We are looking for a crystal with a density of states near the Fermi level of 0.636 states/eV per atom, give or take 0.020 states/eV per atom, among 14 crystals of space group I4/mmm that contain nitrogen. Each candidate is calculated in turn with LDA, using VASP 6.6.1. For each candidate, the mean nearest-neighbour distance from previous calculations is listed below.

```
candidate,mean nearest-neighbour distance (Å)
HfTi2CN2,2.095
YSc2N3,2.198
ZrTi4N5,2.068
Zr2HfN3,2.232
LaN2,1.672
Nb4N3,2.145
HfNb2CN2,2.198
Mo4N3,2.100
Ti2VCN2,2.059
ZrCr4N5,1.956
W4N3,2.109
ZrHf4N5,2.230
Ti2MoCN2,2.097
ZrV4N5,1.983
```

Among crystals of space group I4/mmm that contain nitrogen, a larger mean nearest-neighbour distance has mostly gone with a lower density of states near the Fermi level in earlier results. The search uses this as a guide.

A first run on ZrCr4N5 returns a density of states near the Fermi level of 0.840 states/eV per atom. Above target, hence a candidate with a larger mean nearest-neighbour distance: HfTi2CN2, with 2.095 Å, giving 0.357 states/eV per atom. On a straight line through the last two results, the target would lie at a mean nearest-neighbour distance of roughly 2.015 Å. Among the remaining candidates ZrV4N5 comes closest, with 1.983 Å. It gives 0.653 states/eV per atom. This crystal is the one sought, and the search ends.